Searching crystals that contain scandium for a wanted formation energy

We search 12 crystals that contain scandium for one with a formation energy of -0.99 eV/atom, allowing 0.10 eV/atom either way. Each candidate is calculated on its own, with PW91 in SIESTA 5.4.2. Before we start, it helps to look at the volume per atom of each candidate. These values come from earlier calculations:

```json
[
  {"candidate": "ScAlIn2O6 (R3)", "volume per atom (Å³)": 11.665},
  {"candidate": "Y2Sc3N5 (I4/mmm)", "volume per atom (Å³)": 12.934},
  {"candidate": "Sc4AlInFe2 (Pmmm)", "volume per atom (Å³)": 18.118},
  {"candidate": "ScS (rock salt)", "volume per atom (Å³)": 17.725},
  {"candidate": "ScGaSb2 (P3m1)", "volume per atom (Å³)": 33.284},
  {"candidate": "Sc2InN3 (I4/mmm)", "volume per atom (Å³)": 12.152},
  {"candidate": "Sc2TiBiO6 (R32)", "volume per atom (Å³)": 12.848},
  {"candidate": "ScGaAs2 (P3m1)", "volume per atom (Å³)": 26.441},
  {"candidate": "ScInN2 (P3m1)", "volume per atom (Å³)": 15.411},
  {"candidate": "ScGaP2 (P3m1)", "volume per atom (Å³)": 23.682},
  {"candidate": "ScGaN2 (P3m1)", "volume per atom (Å³)": 13.267},
  {"candidate": "MgSc4ZnO8 (F-43m)", "volume per atom (Å³)": 12.217}
]
```

Earlier results tell us something useful about crystals that contain scandium: when the volume per atom is larger, the formation energy is mostly higher as well. This guides which candidate we pick. First we calculate ScGaAs2 and get a formation energy of -0.61 eV/atom. We are above the target, which points to a smaller volume per atom. The next candidate is ScGaP2, with a volume per atom of 23.682 Å³, and it gives -0.69 eV/atom. With a straight line through the last two results, the target should be at a volume per atom of about 13.336 Å³. Nearest to that among the rest is ScGaN2, at 13.267 Å³, which gives -1.24 eV/atom. Following a straight line through the two latest results, we want a volume per atom near 18.001 Å³. Sc4AlInFe2, with 18.118 Å³, is the closest one left. It gives -0.30 eV/atom. If we draw a straight line through the last two results, the target falls at a volume per atom of about 14.557 Å³. The closest remaining candidate is ScInN2 (15.411 Å³), which gives -1.00 eV/atom. This is the one we were after, with the target of -0.99 eV/atom met, and the search ends after five runs.